Exercise: setting the strain normal to the plane of AlGaPN (P3m1) by changing the biaxial strain in the (0001) plane

We want to know at which biaxial strain in the (0001) plane the strain normal to the plane of AlGaPN (P3m1) comes to -0.84 %, allowing 0.10 % either way. PET-OMAD-S+D3(BJ) calculations in UPET will tell us. Keep in mind that runs exist for -2, -1, +1 and +2 % only.

Our first run is at +2 %. The result is -1.14 %. The current value is too low. We know that a crystal that is stretched in a plane usually gets thinner across it. That points to -1 % as the next setting, and it gives 0.68 %. Since the results at -1 % and +2 % bracket the target, we try +1 %, which lies between them, and get -0.61 %. The target of -0.84 % sits between the results for +1 % and +2 %, but no setting lies between these two, and neither result is within the tolerance. The closest is +1 %, with -0.61 %. A straight line through both results hits the target at about +1.4 %.